### Finding the pressure at which Zr2TiGeO8 (Cm) reaches a target minimum direct gap

The goal is a minimum direct gap of 5.556 eV for Zr2TiGeO8 (Cm), within 0.006 eV, by adjusting the pressure. The runs below were done with B3LYP in VASP. For the structures themselves, a relaxation with r2SCAN was done first, and these calculations start from it. Only the following settings can be run: 0, 5, 10, 15 and 20 GPa.

At 0 GPa the result is 5.447 eV.

The first run used a setting at one end of the range, and its value came out too low. That leaves only the settings on one side, so the next run uses 10 GPa. It gives 5.531 eV.

From a straight line through the two most recent results, the target should be at about 13.0 GPa. The run at 15 GPa, as close as possible to that, gives 5.552 eV.

That falls within the tolerance around the target, which ends the search.